The question is which of 9 crystals that contain sulfur has a minimum direct gap of 3.026 eV, within 0.060 eV. The minimum direct gap is calculated for one candidate at a time with revPBE in Quantum ESPRESSO. The table below lists the mean atomic mass, already known, for each candidate.

```
candidate,structure,mean atomic mass (u)
BeS,zinc blende,20.54
CaMgS2,R-3m,32.13
MgS,zinc blende,28.18
SrMgS2,R-3m,44.01
LiInS2,I-42d,46.47
Mg2SeS,P3m1,39.91
ZnS,wurtzite,48.72
BaMgS2,R-3m,56.44
RuS2,Pa-3,55.06
```

The choice draws on earlier results for crystals that contain sulfur: those with a higher mean atomic mass mostly show a smaller minimum direct gap.

1. Starting with MgS, the calculation gives 3.434 eV.
2. The value lies above the target, so the search turns to a higher mean atomic mass and takes CaMgS2, at 32.13 u. This gives 3.529 eV.
3. With CaMgS2, the result moves away from the target, so the mean atomic mass cannot be all that matters. The search proceeds. Since the result is above the target, the next candidate has a higher mean atomic mass. The choice is SrMgS2 (44.01 u), which gives 3.051 eV.

Its value matches the target of 3.026 eV within the tolerance, so the search ends here.